### Which biaxial strain in the (0001) plane gives Al2Ga4P3N3 (P3m1) the density we want?

The task is to find the biaxial strain in the (0001) plane at which Al2Ga4P3N3 (P3m1) has a density of 4.34 g/cm³, within 0.01 g/cm³, using PBEsol calculations in VASP. Not every setting is open to calculation. Runs can be carried out at -1, 0, +1 and +2 % only.

The first run, at 0 %, gives 4.28 g/cm³. The result so far is too low, and physics points the way: stretching a crystal usually lowers its density. Moving accordingly to -1 % gives 4.34 g/cm³. Close enough: the search is complete.